The share of Se replaced by P is sought at which SiSeS (P1) has a gap between filled and empty levels of 0.504 eV within 0.020 eV. Each run is a PBE calculation in CP2K. Geometries come from a prior relaxation with PBEsol. The choice of setting is restricted to 0, 8.33, 12.5 and 25 %.

Starting at 8.33 % gives 0.574 eV. This is too high, and one run does not show which way to go, so a second run follows at 0 %. It gives 2.662 eV. Wrong direction. The next run, on the other side at 12.5 %, gives 0.515 eV. At 12.5 %, 0.515 eV meets the target of 0.504 eV, after three runs.